The question is which of 12 crystals that contain ruthenium has a longitudinal speed of sound of 4.50 km/s to within 0.10 km/s. The longitudinal speed of sound is obtained candidate by candidate from SevenNet-0 calculations in SevenNet. The following list gives the known mean atomic mass for all candidates.

| candidate | structure | mean atomic mass (u) |
|---|---|---|
| TaNb4Ru5 | C2/m | 105.8 |
| NiPtIrRu | Pmmm | 136.8 |
| Sc2AlRuO6 | R3 | 31.4 |
| Ni2Pt3Ru | C2/m | 133.9 |
| Al4CoNi2Ru | R-3m | 48.2 |
| NbRuO4 | P2_1/c | 43.0 |
| Sc2RuBiO6 | R3 | 49.6 |
| Al4Ni2IrRu | R-3m | 64.8 |
| Ca2ZrRuO6 | C2/m | 36.8 |
| Sr3TiRu2O9 | Cmmm | 43.8 |
| YRu2ReSi2 | Cmmm | 88.9 |
| Co2NiRuSi8 | C2/m | 41.9 |

Among crystals that contain ruthenium, a higher mean atomic mass has mostly gone together with a lower longitudinal speed of sound in earlier results. This trend, which we apply only within crystals that contain ruthenium, guides our choice.

We start with YRu2ReSi2 and obtain a longitudinal speed of sound of 5.29 km/s. That is too high, so the next candidate should have a higher mean atomic mass: TaNb4Ru5, with 105.8 u, which gives 4.55 km/s. The search is thus finished after two runs, since this crystal is the one we set out to find.